## Finding the pressure at which Au (fcc) reaches a target Fermi velocity

Goal: find the pressure that gives Au (fcc) a Fermi velocity of 13.463 ×10⁵ m/s, to within 0.009 ×10⁵ m/s. Method: PBEsol in FLEUR. Runs are possible only at 0, 2.5, 5 and 7.5 GPa.

At 0 GPa, the first run gives 13.338 ×10⁵ m/s.

As the first run was made at an end of the range and fell short, there is just one direction left to explore. Trying 5 GPa gives 13.463 ×10⁵ m/s.

At 5 GPa we get 13.463 ×10⁵ m/s. This is within the tolerance, so the search ends here after two runs.